The aim is to find the pressure that gives GaInTe2 (I4/mcm) a lattice parameter a of 8.23 Å, within 0.03 Å. This is worked out with a series of calculations using r2SCAN in the unnamed plane-wave code. The possible settings are 0, 1, 2 and 4 GPa. Runs at other values are not an option.

We start at 0 GPa and get 8.54 Å. With the current value too high, we can use a simple physical fact. Pressure usually shortens the lattice parameters. Following this, the search moves to 1 GPa and obtains 8.40 Å. On a straight line through the last two points, the target sits at about 2.2 GPa. The closest setting available is 2 GPa, with a result of 8.29 Å. That was a step the right way, but not a big enough one. At 4 GPa, further along, the result is 8.12 Å. The search ends without a match. Settings 2 GPa and 4 GPa sit next to each other and bracket the target of 8.23 Å, but both results miss it by more than the tolerance. Of the two, 2 GPa comes closer, with 8.29 Å. Drawing a straight line between them puts the target at roughly 2.7 GPa.

The table below lists every run described above, in the order in which they were made.

```
pressure (GPa)  a (Å)
0                8.54
1                8.40
2                8.29
4                8.12
```